## Finding the strain along [0001] under uniaxial stress that gives Ge3Sn2C3 (P3m1) the wanted volume per atom

For Ge3Sn2C3 (P3m1), we search for the strain along [0001] under uniaxial stress that gives a volume per atom of 16.951 Å³, with a tolerance of 0.030 Å³. The calculations use rev-vdW-DF2 in VASP. Calculations are limited to this set: 0, +1.2, +2.4 and +3.6 %.

Our starting point is +1.2 %, with a result of 16.575 Å³.

We know that stretching a crystal usually gives it more volume. With the current value too low, that points towards +2.4 %, and the run there gives 16.769 Å³.

The linear estimate from the last two runs is about +3.5 %. At +3.6 %, the nearest available setting, we get 16.954 Å³.

That falls within the tolerance, so the search is finished.